We go through 13 crystals of space group Pm that contain phosphorus one at a time, computing the band gap with HSE06@PBE in GPAW, until one lands within 0.03 eV of 1.50 eV. Before these calculations, another method, PBEsol, relaxes the crystal structures.

The mean atomic mass is already known for every candidate:

```
candidate,mean atomic mass (u)
Ga6SbAsP4,61.58
Al2In2SbAsP2,67.78
Al5Ga2InAs6P2,56.29
Al2In4AsP5,61.92
Al3GaAs3P,50.80
NaLaZn2Cd2P4,64.14
Al2In2AsP3,56.43
Al4As3P,45.46
AlGa2BP4,37.64
Al2Ga2InP5,46.31
K8ZnHgAs2P2,56.47
Al2Ga2AsP3,45.16
Al8As5P3,42.71
```

The choice follows a trend from earlier results: in crystals of space group Pm that contain phosphorus, the mean atomic mass and band gap mostly move in opposite directions, so a higher mean atomic mass points to a smaller band gap.

The calculation for Ga6SbAsP4, our first pick, gives 1.23 eV.

Too low. We pick Al2In2AsP3 with a lower mean atomic mass of 56.43 u and obtain 1.70 eV.

Linear estimate: a mean atomic mass of about 58.62 u. Nearest remaining candidate: K8ZnHgAs2P2 (56.47 u). Result: 1.48 eV.

This crystal fits 1.50 eV, so the search closes after three runs.